The task: find which of 10 crystals that contain yttrium reaches a maximum zone-centre phonon frequency without LO shift of 400 cm⁻¹, within 20 cm⁻¹, calculating one candidate at a time with PET-OMat-S in UPET 0.3.1. The bulk modulus of the candidates, taken from earlier calculations, is listed below.

| candidate | bulk modulus (GPa) |
|---|---|
| Y2Pt2BiSb (R3m) | 94 |
| YScGaInN4 (P2/m) | 159 |
| Y3HfN4 (Cmmm) | 180 |
| YSc2AlN4 (I4/mmm) | 185 |
| Y3VO6 (P-62m) | 107 |
| CsYCr2O6 (P4/mmm) | 137 |
| Y6AlGaC2 (P4/mmm) | 77 |
| YHfN2 (P4/mmm) | 203 |
| YMgBiSb (P4/nmm) | 45 |
| YZn4Al8 (I4/mmm) | 73 |

Among crystals that contain yttrium, a higher bulk modulus mostly goes with a higher maximum zone-centre phonon frequency without LO shift, according to earlier results. The search uses this.

For YZn4Al8, the first candidate, the maximum zone-centre phonon frequency without LO shift is 296 cm⁻¹.

The value is too low, so Y3VO6 is tried next for its higher bulk modulus of 107 GPa. It gives 630 cm⁻¹.

A linear estimate from the last two results points to a bulk modulus of about 84 GPa. The nearest remaining candidate is Y6AlGaC2, at 77 GPa, which gives 505 cm⁻¹.

For a target of 400 cm⁻¹, the search rule and the results so far narrow the bulk modulus to between 73 GPa and 77 GPa. No untried candidate lies in this interval, so the search stops here. The closest result remains 296 cm⁻¹, for YZn4Al8.